Target: a surface energy of 0.44 J/m², within 0.02 J/m², among 12 films with (010) faces. Each candidate is calculated in turn with Stillinger-Weber in LAMMPS 22 Jul 2025. For each candidate, the mean nearest-neighbour distance is already known from earlier calculations:

| candidate | crystal structure | film | mean nearest-neighbour distance (Å) |
|---|---|---|---|
| Cd3SeS2(010) | Imm2 | 18.8 Å | 2.542 |
| Zn2CdSe3(010) | Imm2 | 12.5 Å | 2.483 |
| CdHg2Te3(010) | Imm2 | 20.7 Å | 2.798 |
| ZnHg2Te3(010) | Imm2 | 20.6 Å | 2.697 |
| Zn4SeS3(010) | Cm | 9.6 Å | 2.364 |
| Zn4Te2SeS(010) | Cm | 10.4 Å | 2.462 |
| Cd3Se2S(010) | Cmc2_1 | 11.0 Å | 2.560 |
| Cd4HgTe4Se(010) | Imm2 | 11.4 Å | 2.737 |
| Zn6Se5S(010) | Cm | 6.0 Å | 2.416 |
| ZnCd3Se2S2(010) | Cm | 10.3 Å | 2.469 |
| Zn3CdHg2Se6(010) | Cm | 19.0 Å | 2.496 |
| Cd3Te2Se(010) | Imm2 | 13.8 Å | 2.689 |

For films with (010) faces, earlier results link a larger mean nearest-neighbour distance to a lower surface energy in most cases. The choice of candidates follows that trend.

Starting with Zn4SeS3(010) gives a surface energy of 1.10 J/m². With the result too high, the search moves to Cd4HgTe4Se(010), whose mean nearest-neighbour distance is 2.737 Å, a larger value. It yields 0.60 J/m². Next, CdHg2Te3(010), picked for its larger mean nearest-neighbour distance of 2.798 Å because the last value was too high. It returns 0.42 J/m². The crystal meets the requirement, so no further candidates are checked. Total: three runs.